Using PBE+D3(BJ) in VASP 6.6.1, we searched for the biaxial strain in the (0001) plane giving an effective electron mass of 0.53 mₑ for HfSnS4 (P3m1), to within 0.01 mₑ. The available runs covered -2, -1, 0, +1 and +2 % and no other settings.

Starting at 0 %, we obtained 0.55 mₑ. The value was above the target, and the direction was not yet known, so we tried +2 % next. This gave 0.59 mₑ. A linear estimate from the last two runs put the target near -1.0 %, so we ran at -1 %, the closest setting available. It gave 0.52 mₑ. It was within the tolerance, so the search stopped there.